**Finding the shear strain between [1-100] and [11-20] at which Si4SnC5 (P3m1) reaches a wanted minimum direct gap**

At which shear strain between [1-100] and [11-20] does the minimum direct gap of Si4SnC5 (P3m1) reach 2.42 eV, within 0.01 eV? We answer this with PW91 calculations in PySCF. The crystal structures were relaxed beforehand with PBE. Runs can be performed at 0, +1.12, +2.25 and +3.38 %, but not at any intermediate setting.

Starting at 0 %, we obtain 2.58 eV. The first run used an end setting of the range and gave a value that is too high, so only settings on one side remain. We therefore continue with +1.12 %, which gives 2.54 eV.

The last step went the right way but not far enough, so we go on to +2.25 %, which gives 2.48 eV. Fitting a straight line to the last two runs gives about +3.4 %. Running at +3.38 %, the nearest setting, yields 2.42 eV. This meets the target: at +3.38 %, the result is 2.42 eV, after four runs.